Task: find the biaxial strain in the (0001) plane at which Sn2SeS3 (P3m1) has a mean nearest-neighbour distance of 2.6032 Å (tolerance 0.0010 Å). Calculations are run with PET-MAD-S 1.6+D3(BJ) in UPET. Only the settings -1, -0.5, 0, +0.5 and +1 % are available for calculation.

Starting at 0 %, a value of 2.5985 Å is found.

Result so far: too low. It is known that stretching a crystal usually moves its atoms apart. Accordingly, +1 % was run next and gave 2.6087 Å.

The linear estimate is about +0.46 %. Nearest setting: +0.5 %. Result: 2.6035 Å.

The value is within the tolerance, and the search was stopped here, after three runs.